We wanted to find the share of Ba replaced by Pb at which the transverse speed of sound of BaSe (rock salt) came to 2.01 km/s, within 0.02 km/s, and answered this with PET-OMAD-S calculations in UPET. The available settings were 0, 25, 75 and 100 %, and no calculations were made between or beyond them.

Starting at 100 %, we found 1.61 km/s.
With the first run at the end of the available range and its result too low, every remaining candidate lay on one side. We took 25 % next and obtained 1.89 km/s.
Moving the right way but not far enough, we took a further step to 0 %. It gave 2.01 km/s.
This fell within the tolerance, so the search was complete after three runs.

The runs, in the order in which they were made, were as follows.

| share replaced (%) | transverse speed of sound (km/s) |
|---|---|
| 100 | 1.61 |
| 25 | 1.89 |
| 0 | 2.01 |